For LiGaS2 (P-3m1), the in-plane stress depends on biaxial strain in the (0001) plane. Which value gives -6.310 GPa, within 0.600 GPa? PBEsol calculations in VASP decide. Each run must use one of the listed settings. These are -3, -1.5, +1.5 and +3 %.

Run one is at -1.5 %. It yields -3.008 GPa. Here the result is too high. It is known that more stretching needs more tensile stress. Following this, we try -3 %. It yields -6.390 GPa. This is within the tolerance. The search ends. Exactly -6.310 GPa lies at about -2.96 %, interpolated between runs.